The question here is simple: which share of Se replaced by S gives Ti5Se4 (I4/m) a mean nearest-neighbour distance of 2.4966 Å, to within 0.0070 Å? We answer it step by step with PET-OMAD-S calculations in UPET. You cannot pick any setting you like, though. A run can be carried out at 0, 25, 50, 75 and 100 % only.

A first run at 0 % returns 2.5668 Å.

Our first run sat at one end of the range of settings, and the value it gave was too high. The only way forward is towards the other end, so we try 25 % next and obtain 2.5008 Å.

This is within the tolerance, so the search ends here.